The question for Ga3As2P (P3m1) is this: at which biaxial strain in the (0001) plane does its minimum direct gap come to 0.511 eV, within 0.008 eV? Calculations with PBE in VASP will tell us. Here the choice is limited: a run can be performed at 0, +0.5, +1 and +1.5 %, and at no other setting.

The search opens with a run at +0.5 %, which gives 0.474 eV. The value is below the target, but from one run alone we cannot tell in which direction to go. A second run at +1 % gives 0.431 eV. A linear estimate from the last two runs places the target near +0.07 %. The nearest setting we can use is 0 %, and there the calculation gives 0.516 eV. This meets the target of 0.511 eV within the tolerance, which brings the search to an end.

All of the runs described above appear in the table below, which keeps them in the order in which they were made.

```
strain (%)  minimum direct gap (eV)
0.5                           0.474
1                             0.431
0                             0.516
```